Among 10 films with (001) faces, the aim is to find one whose electron affinity equals 3.46 eV to within 0.10 eV. Candidates are calculated one after another with LDA in Quantum ESPRESSO. Structural relaxation preceded these calculations and was performed with PBEsol.

Earlier calculations provide the band gap for all candidates. These values are collected below.

```
candidate     crystal structure                     film  band gap (eV)
AgCl(001)                     –  11 Å, Ag at the surface           0.82
SnO2(001)                     –   8 Å, Sn at the surface           0.51
BaCl2(001)                    –   9 Å, Cl at the surface           5.14
NaBr(001)             rock salt                   11.9 Å           4.02
RbTcO4(001)              I4_1/a                    9.8 Å           3.58
NbNO(001)                P2_1/c                    7.6 Å           1.60
ZnF2(001)                     –   8 Å, Zn at the surface           3.43
SnTe(001)             rock salt                   15.7 Å           0.19
Rb2CaH4(001)             I4/mmm                   21.9 Å           2.83
Cu2S(001)                     –   8 Å, Cu at the surface           0.94
```

For films with (001) faces, earlier results indicate that the band gap and the electron affinity mostly move in opposite directions: a larger band gap tends to accompany a smaller value of electron affinity. The choice of candidates follows this.

1. For SnO2(001), the first candidate, the calculation gives 6.28 eV.
2. Because the result is too high, RbTcO4(001) is calculated next. Its band gap of 3.58 eV is larger, and it yields 4.23 eV.
3. A linear estimate from the last two results puts the target near a band gap of 4.73 eV. The nearest remaining candidate is BaCl2(001) (5.14 eV), which yields 1.92 eV.
4. A straight line through the previous two results reaches the target at a band gap of about 4.10 eV. Calculating NaBr(001), the closest remaining candidate at 4.02 eV, gives 2.58 eV.

No untried candidate has a band gap between 3.58 eV and 4.02 eV, which is the range that the guiding rule and the results so far indicate for the wanted crystal. The search therefore stops at this point. Its closest result was the value of 4.23 eV for RbTcO4(001).